Task: find the biaxial strain in the (10-10) plane at which GaInP2 (P3m1) has a mean nearest-neighbour distance of 2.440 Å (tolerance 0.001 Å). Method: GFN1-xTB, in tblite. Restriction: the setting is limited to -2.25, -1.5, -0.75 and 0 %.

Run 1 (0 %): 2.466 Å. The value so far is too high. Since stretching a crystal usually moves its atoms apart, the next setting is −1.5 %, on the side this indicates. It gives 2.448 Å.

Estimate (straight line, last two runs): −2.17 %. Available setting closest to it: −2.25 %, with 2.440 Å. The target is 2.440 Å, and this result is within the tolerance. Total: three runs.

All runs described above are listed below in the order in which they were made.

| strain (%) | mean nearest-neighbour distance (Å) |
|---|---|
| 0 | 2.466 |
| −1.5 | 2.448 |
| −2.25 | 2.440 |